For Si2GeC (R3m), we look for the biaxial strain in the (0001) plane that brings the density to 3.51 g/cm³, allowing a deviation of 0.01 g/cm³, and we do so by running PBE calculations in GPAW. In answering this, we are restricted to the settings at which a run can be made, namely 0, +1.5, +3 and +4.5 %.

We begin at +3 %, where the calculation yields 3.43 g/cm³.

We know that stretching a crystal usually lowers its density. With the current value too low, this points us toward 0 %, and the run there gives 3.60 g/cm³.

Fitting a straight line to the last two points, we expect the target at about +1.6 %, so the next run is at +1.5 %, the nearest available setting. It yields 3.51 g/cm³.

This meets the target of 3.51 g/cm³ within the tolerance, which brings the search to an end.